Target: an elastic constant C11 of 348.53 GPa, within 10.00 GPa, among 11 crystals of space group I4/mmm that contain nitrogen. Each candidate is calculated in turn with PBE in the unnamed plane-wave code.

Earlier calculations provide the formation energies below for the candidates.

```
candidate  formation energy (eV/atom)
YAlIn2N4                       -0.414
Y2ScGaN4                       -1.153
Hf3CN2                         -1.486
YIn2BN4                         0.090
Y2ScAlN4                       -1.342
W2MoN3                         -0.062
Y2ScBN4                        -0.635
Sc4InN5                        -1.425
Sc3GaN4                        -1.365
Sc4GaN5                        -1.483
Y2Sc3N5                        -1.759
```

The choice is guided by earlier results for crystals of space group I4/mmm that contain nitrogen: where the formation energy is higher, the elastic constant C11 is mostly lower. The search begins with Sc4InN5, at 390.87 GPa. To lower the result, Y2ScGaN4 is chosen for its higher formation energy of -1.153 eV/atom. It gives 296.98 GPa. By a straight line through the two latest results, the target lies near a formation energy of -1.302 eV/atom. Y2ScAlN4, at -1.342 eV/atom, is nearest and gives 315.89 GPa. This is too low, so a crystal with a lower formation energy is next: Sc3GaN4, at -1.365 eV/atom. It gives 342.35 GPa. With the target of 348.53 GPa met within tolerance, this crystal ends the search. In total, four runs were made.